To locate the pressure that brings the volume per atom of Zn3GaInO6 (R3m) to 11.72 Å³ (tolerance 0.04 Å³), we carried out a series of WC calculations with SIESTA 5.4.2. Calculations are available only at the following settings: 0, 3, 6 and 12 GPa.

The first setting, 0 GPa, gives a value of 11.90 Å³. It is known that pressure lowers the volume per atom. As the value so far was too high, the search moved to 3 GPa, where the result was 11.70 Å³. This agrees with the target of 11.72 Å³ within the tolerance, and the search ends after two runs. The exact target of 11.72 Å³ corresponds, by interpolation between the runs, to about 2.70 GPa.